Among 11 films that contain arsenic, we look for one with an ionisation energy of 5.00 eV, within 0.05 eV. We calculate candidates one by one with PBEsol in Quantum ESPRESSO 7.5.

The next table collects the mean nearest-neighbour distance for each candidate, as found in earlier calculations.

```
candidate	crystal structure	film	mean nearest-neighbour distance (Å)
AlGa3As2P2(010)	Cm	3.9 Å	2.32
SrCd2As2(0001)	P-3m1	22.0 Å	2.77
B5Sb2AsP2(11-20)	R3m	6.9 Å	2.00
K4ZnAs2(11-20)	R-3m	8.5 Å	2.82
Al2GaIn2As5(010)	Cm	8.3 Å	2.48
In5Sb2As3(11-20)	R3m	8.9 Å	2.66
GaInAs2(100)	Pmn2_1	8.3 Å	2.49
In4AsP2N(11-20)	R3m	8.1 Å	2.38
Al3GaIn2As3P3(010)	Cm	18.2 Å	2.41
AlInAsP(11-20)	R3m	8.2 Å	2.43
In3As2P(110)	–	13 Å, P at the surface	2.58
```

For films that contain arsenic, earlier results link a larger mean nearest-neighbour distance to a lower ionisation energy in most cases. We let this steer the search.

1. We begin the search with In4AsP2N(11-20) and obtain 5.21 eV.
2. Too high. A larger mean nearest-neighbour distance should help, so we try AlInAsP(11-20) (2.43 Å) and get 5.34 eV.
3. The result for AlInAsP(11-20) moves away from the target, against the rule of thumb, so the mean nearest-neighbour distance does not decide everything. We need a lower value, so we choose GaInAs2(100), with a larger mean nearest-neighbour distance of 2.49 Å. Its result is 4.97 eV.

The result lies within the tolerance of the target, which makes this the crystal we seek.